### Finding the share of S replaced by Te that gives MgCdS2 (Cm) the wanted volume per atom

For MgCdS2 (Cm), we search for the share of S replaced by Te that gives a volume per atom of 24.08 Å³, within 0.50 Å³. Each run uses r2SCAN0 in the unnamed code. The workflow accepts only 0, 25, 50, 75 and 100 % as settings, so the answer has to come from this list.

At 100 %, the first calculation yields 34.08 Å³. Our first run sits at an extreme setting, and its value comes out too high. Only settings on one side remain, so we try 75 % next, which gives 31.07 Å³. A straight line through the last two points meets the target at roughly 17 %. At 25 %, the nearest setting, we get 26.03 Å³. A straight line through the last two runs reaches the target at about 6 %. The nearest available setting is 0 %, which gives 23.75 Å³. With this result inside the tolerance, the search is complete.

For reference, the next table shows each run from this page in the order in which it was made.

```
share replaced (%)  volume per atom (Å³)
100                                34.08
75                                 31.07
25                                 26.03
0                                  23.75
```